This search goes through 10 crystals with the zinc-blende structure, calculating one band gap at a time with PBE+D4 in VASP, until one comes within 0.10 eV of 1.34 eV. The table below collects the volume per atom of the candidates, taken from earlier calculations.

| candidate | volume per atom (Å³) |
|---|---|
| MgO | 12.0 |
| BN | 5.9 |
| GaAs | 22.7 |
| GaP | 20.1 |
| CuI | 26.6 |
| InAs | 28.5 |
| InSb | 35.0 |
| GdO | 19.2 |
| GaN | 11.4 |
| BeSe | 16.9 |

The choice of candidate is guided by earlier results for crystals with the zinc-blende structure, in which a larger volume per atom mostly came with a smaller band gap.

We begin with BN. Its band gap comes out as 4.47 eV. That is too high. Moving to a larger volume per atom, we take CuI, whose volume per atom is 26.6 Å³. Its result is 1.27 eV. The search ends here, as this crystal matches what we were looking for.